For YCd3 (Fm-3m), the question is which pressure gives a maximum zone-centre phonon frequency without LO shift of 157 cm⁻¹ within 1 cm⁻¹. Each run is a PET-OMat-S calculation in UPET. Calculations are available only at 0, 1, 2, 3 and 4 GPa.

At 0 GPa, the starting point, the result is 147 cm⁻¹. Because the first run, at the end of the range, gave too low a value, all remaining candidates lie on one side. The next is 1 GPa, with a result of 152 cm⁻¹. By linear estimate from the last two runs, the target lies near 2.0 GPa. The run at 2 GPa, the closest setting available, gives 157 cm⁻¹. With this run the target of 157 cm⁻¹ is reached within the tolerance, after three runs in all.